Search over pressure for a target mean nearest-neighbour distance of HfGe3Pb5C3 (P3m1)

Which pressure gives HfGe3Pb5C3 (P3m1) a mean nearest-neighbour distance of 2.399 Å within 0.004 Å? Calculations with PBEsol in VASP answer this. Runs are restricted to 0, 2, 4 and 8 GPa, with no intermediate settings possible.

The first run, at 0 GPa, gives 2.482 Å. The value so far is too high. Since pressure usually brings the atoms closer together, the next run uses 2 GPa, which gives 2.458 Å. A straight line through the last two results puts the target near 6.9 GPa. We run the nearest available setting, 8 GPa, and get 2.401 Å. This is within the tolerance, so the search ends after three runs.

The runs, in the order in which they were made:

| pressure (GPa) | mean nearest-neighbour distance (Å) |
|---|---|
| 0 | 2.482 |
| 2 | 2.458 |
| 8 | 2.401 |